Search among crystals that contain zirconium for a crystal with a specified volume per atom

To identify a crystal with a volume per atom of 18.358 Å³ (tolerance 0.200 Å³) among 8 crystals that contain zirconium, r2SCAN calculations were run in VASP for one candidate at a time. The search was guided by the known mean atomic mass of each candidate, given in the table below.

```
candidate   structure  mean atomic mass (u)
Zr3NbSi4         Pmmm                 59.86
ZrTi2Pb3O9         Pm                 63.50
ZrHf3C4          R-3m                 84.34
Mg2ZrTiO6      P4/mmm                 28.37
ZrHfW2Mo2        Imm2                138.22
SrZrO3           P4mm                 45.37
ZrCrN2         P4/mmm                 42.81
Ba2ZrTiO6        Cmcm                 50.97
```

The choice was guided by earlier results for crystals that contain zirconium, in which a higher mean atomic mass mostly went with a larger volume per atom. The initial candidate, SrZrO3, gave a volume per atom of 14.345 Å³. As the last result was too low, the search moved to a higher mean atomic mass and took ZrHf3C4 (84.34 u), giving 12.598 Å³. The result for ZrHf3C4 moved away from the target, against the rule of thumb, so the mean atomic mass did not determine the outcome by itself. The search continued. As the last result was too low, the search moved to a higher mean atomic mass and took ZrHfW2Mo2 (138.22 u), giving 18.240 Å³. This matched the target of 18.358 Å³ within the tolerance, so this crystal was the one being looked for.